The estimated Vickers hardness is to be 15.62 GPa, within 0.50 GPa, for one of 12 crystals that contain gallium. Candidates are calculated singly with PET-OMat-S, using UPET 0.3.1.

From earlier calculations, the bulk moduli of the candidates are as follows.

\begin{tabular}{lrr}
\hline
candidate & structure & bulk modulus (GPa) \\
\hline
Ga2BSb2As & Imm2 & 60.3 \\
Al3Ga2In3As2P6 & P1 & 67.2 \\
AlGa2As2N & Pm & 81.2 \\
AlGa5SbAs5 & Pm & 56.5 \\
Al2Ga3InN6 & P31m & 166.0 \\
Al4GaAs5 & R3m & 65.4 \\
GaBN2 & P3m1 & 227.8 \\
Ga4In2As3P3 & P3m1 & 60.0 \\
AlGa2As3 & P3m1 & 61.8 \\
Ga4Sb3As & P-43m & 47.2 \\
GaIn3Sb2As2 & Pmm2 & 43.6 \\
Ga3B2N5 & I-4m2 & 225.2 \\
\hline
\end{tabular}

In earlier results for crystals that contain gallium, the bulk modulus and estimated Vickers hardness mostly rise together, a higher bulk modulus going with a higher estimated Vickers hardness. This shapes the choice.

Candidate 1 is Ga4Sb3As, with an estimated Vickers hardness of 4.51 GPa. Too low. We therefore take Al2Ga3InN6, whose bulk modulus is higher (166.0 GPa), and obtain 15.60 GPa. We have found the crystal matching 15.62 GPa, after two runs.